# LiOsO3 (R-3c): finding the right biaxial strain in the (0001) plane for a target volume per atom

What biaxial strain in the (0001) plane puts the volume per atom of LiOsO3 (R-3c) at 9.99 Å³? Within 0.01 Å³ is good enough. We try settings one by one with PBE in VASP. The choices are -1.5, -0.75, 0, +0.75 and +1.5 %. Those are the only settings we can run.

Start with 0 %. It comes out at 10.11 Å³. So far the value is too high. We know that stretching a crystal usually gives it more volume. So the next setting is -0.75 %. It gives 10.05 Å³.

Put a straight line through those two points. The target sits at roughly -1.50 %. We run -1.5 %, the nearest setting, and get 9.99 Å³. Close enough to 9.99 Å³. We can stop.